**Selecting one of the crystals of space group Amm2 that contain germanium by its volume per atom**

The question is which of 11 crystals of space group Amm2 that contain germanium has a volume per atom of 14.990 Å³, within 0.100 Å³. The volume per atom was calculated for one candidate at a time, with PBE in Quantum ESPRESSO. For guidance, the table gives the known mean atomic mass of every candidate.

| candidate | mean atomic mass (u) |
|---|---|
| ZrGe3O8 | 36.4 |
| NiPtGe | 108.8 |
| Hf2Co3Si3Ge | 76.7 |
| La2CdGe | 115.7 |
| Li8SiGeO8 | 15.8 |
| Ti2Co3Si3Ge | 47.7 |
| Mn3Co3Ge2 | 60.9 |
| Ti2TaNi3Ge3 | 74.5 |
| Mn3Ru3Ge2 | 76.7 |
| RuMoSi2Ge2 | 66.4 |
| TaMoSi2Ge2 | 79.7 |

The choice of the next candidate is guided by earlier results for crystals of space group Amm2 that contain germanium, in which a higher mean atomic mass mostly coincided with a larger volume per atom. Starting with Mn3Co3Ge2, the result is 11.825 Å³. That is too low, so the next candidate should have a higher mean atomic mass: TaMoSi2Ge2, at 79.7 u. It gave 15.022 Å³. This crystal is accordingly the one that was being looked for, and no further candidates need to be examined.